This search covers 9 crystals that contain caesium. The aim is an elastic constant C33 of 8.9 GPa, with a tolerance of 2.0 GPa, and the elastic constant C33 is computed with PBE in GPAW for one candidate at a time.

The table below lists the formation energy of each candidate, taken from earlier calculations.

| candidate | structure | formation energy (eV/atom) |
|---|---|---|
| CsLi3S2 | P-3m1 | −1.0351 |
| CsRbCl2O6 | R3m | −0.7090 |
| Cs2Cd2Br3Cl3 | P-6m2 | −1.4556 |
| CsNaF2 | R-3m | −2.5515 |
| CsLiBrCl | P4/nmm | −1.8429 |
| CsRbH2 | R-3m | −0.1585 |
| CsTlICl | P4mm | −1.3797 |
| CsPbBr2Cl | P4/mmm | −1.4541 |
| CsNaHI | P4mm | −0.8118 |

A useful guide comes from earlier results for crystals that contain caesium: where the formation energy is higher, the elastic constant C33 is mostly lower. We started with CsTlICl, which gives 14.1 GPa. The result is above the target, which points to a crystal with a higher formation energy. Next is CsLi3S2 (−1.0351 eV/atom), giving 8.9 GPa. The result lies close enough to 8.9 GPa, which makes this crystal the one we wanted. The search ended after two runs.